# Share of Te replaced by S needed for a chosen density in Ge2Sb2Te3Se2 (Cm)

At which share of Te replaced by S does the density of Ge2Sb2Te3Se2 (Cm) reach 5.09 g/cm³, within 0.05 g/cm³? We answer this with SevenNet-0 calculations in SevenNet. We can only run the calculations at 0, 33.3, 66.7 and 100 %.

Starting at 66.7 % yields 4.85 g/cm³. That is too low. We need a second point to see the trend and choose 33.3 %. The result is 5.11 g/cm³. That matches 5.09 g/cm³ within the tolerance, and the search is done. Exactly 5.09 g/cm³ would need about 35.9 %, by interpolation between runs.